## Which of the sulfur-doped crystals that contain nitrogen has the wanted change in volume per atom

Calculations with SevenNet-l3i5+D3(BJ) in SevenNet are used to search 10 sulfur-doped crystals that contain nitrogen. The target is a change in volume per atom of 3.342 %, with a tolerance of 0.060 %. One candidate is calculated at a time. Each candidate's distance to the site's neighbours is available from earlier calculations. These values appear in the table that follows.

```
candidate  crystal structure                     defect  mean distance to neighbours (Å)
LaBN2                    P-1  S-doped, cell of 24 atoms                            1.847
Si2N2O                Cmc2_1  S-doped, cell of 30 atoms                            2.148
Ga5InN6                   R3  S-doped, cell of 24 atoms                            2.306
YInN2                   R-3m  S-doped, cell of 28 atoms                            2.571
Al2GaInN4                 Cm  S-doped, cell of 32 atoms                            2.258
H6C6Br3N              P2_1/m  S-doped, cell of 32 atoms                            1.702
InAlN2                  P3m1  S-doped, cell of 48 atoms                            2.400
Si5GeN8                   Pm  S-doped, cell of 42 atoms                            2.120
Si3N4                   P31c  S-doped, cell of 28 atoms                            2.156
BaSi6N8                 Imm2  S-doped, cell of 30 atoms                            2.115
```

We draw on earlier results for sulfur-doped crystals that contain nitrogen. In these, a larger distance to the site's neighbours usually comes with a larger change in volume per atom. The search is guided accordingly. The search starts with S-doped H6C6Br3N, which gives -2.087 %. The result lies below the target. We therefore turn to a crystal with a larger distance to the site's neighbours: S-doped InAlN2, at 2.400 Å. Its value is 2.449 %. Drawing a straight line through the last two points, we expect the target at a distance to the site's neighbours of roughly 2.537 Å. We take S-doped YInN2 (2.571 Å), the nearest remaining. The result is 3.613 %. This search closes without a result after three runs. Its guiding rule and the values found so far point to a distance to the site's neighbours above 2.400 Å and below 2.571 Å. No candidate left untried lies in that window. The best approach was 3.613 %, for S-doped YInN2.